We sought the pressure at which the mean nearest-neighbour distance of TaN (rock salt) reaches 2.1879 Å, within 0.0007 Å, using r2SCAN calculations in the unnamed code. Only the settings 0, 2.5, 5 and 7.5 GPa are accessible in the present set of runs.

A first calculation at 0 GPa results in 2.1983 Å.
At this stage the result was too high. It is known that pressure usually brings the atoms closer together, so 2.5 GPa was chosen next, giving 2.1931 Å.
The linear estimate from the last two runs is about 5.0 GPa. Choosing the nearest setting, 5 GPa, gives 2.1882 Å.
Since this result is within the tolerance, no further runs were needed. In total, the search took three runs.

For completeness, the table below gives every run described above in chronological order.

```
pressure (GPa),mean nearest-neighbour distance (Å)
0,2.1983
2.5,2.1931
5,2.1882
```